The longitudinal speed of sound of crystals that contain antimony and the choice of one crystal to match a target

The exercise asked which of 11 crystals that contain antimony had a longitudinal speed of sound of 3.91 km/s, within 0.09 km/s. The longitudinal speed of sound was calculated with PBEsol in GPAW, one candidate at a time. Before any runs were made, the mean atomic mass of every candidate was available, and the table listed it.

```
candidate              mean atomic mass (u)
GaAlSb2 (P3m1)                         85.1
Al6SbAs3P2 (P31m)                      47.5
AlGa2Sb3 (P3m1)                        88.6
Cs2NbSbO6 (Fm-3m)                      57.6
Ca2SbCl (P3m1)                         59.3
AlGaSbAs (I2_12_12_1)                  73.3
Al2GaIn3Sb6 (P-4m2)                    99.9
K3Cu3Sb2 (R-3m)                        68.9
MnIrSb (half-Heusler)                 123.0
CaAuSb (half-Heusler)                 119.6
Al4SbAs2P (I-42m)                      51.3
```

Earlier data on crystals that contain antimony showed a higher mean atomic mass mostly paired with a lower longitudinal speed of sound. The next candidate was chosen with this in mind.

A first run was made for AlGa2Sb3, giving 4.28 km/s.

Being too high, the result led to the choice of Al2GaIn3Sb6, a crystal with a higher mean atomic mass of 99.9 u, which yielded 3.95 km/s.

This crystal fell within the tolerance, so the search was complete after two runs.